The aim was to find the pressure at which Al2O3 (C2/m) has a minimum direct gap of 5.34 eV, to within 0.02 eV, using optB88-vdW calculations in VASP 6.6.1. Each structure was first relaxed with PBEsol, and these calculations started from the result. The available runs are restricted to 0, 2.5, 5, 7.5 and 10 GPa, and intermediate settings were not computed.

The first run, at 10 GPa, gives 5.46 eV. With the first run at an extreme setting giving too high a value, there was only one way to go, and 5 GPa was run next, giving 5.23 eV. A linear estimate from the last two runs points to about 7.4 GPa. We used 7.5 GPa, as near to this as possible, and found 5.35 eV. This lies within the tolerance around the target of 5.34 eV, so the search ends after three runs.